How I found the pressure for a chosen minimum optical phonon frequency in Pd3Se2 (R32)

The question is at which pressure the minimum optical phonon frequency of Pd3Se2 (R32) reaches 127.62 cm⁻¹, within 0.70 cm⁻¹. I answered it with HSE06 calculations in the unnamed plane-wave code. My runs are limited to 0, 2.5, 5, 7.5 and 10 GPa, with nothing in between.

My first run was at 7.5 GPa, which gives 126.13 cm⁻¹.

This is below the target, but one run isn't enough to know where to go, so the second run was at 5 GPa, giving 122.64 cm⁻¹.

Wrong direction. Going to 10 GPa, on the other side, gives 129.39 cm⁻¹.

I ended up bracketing 127.62 cm⁻¹ between 7.5 GPa and 10 GPa. These are adjacent settings and neither gets within the tolerance. Of the two, 7.5 GPa comes closest at 126.13 cm⁻¹, and linear interpolation puts the target at about 8.6 GPa.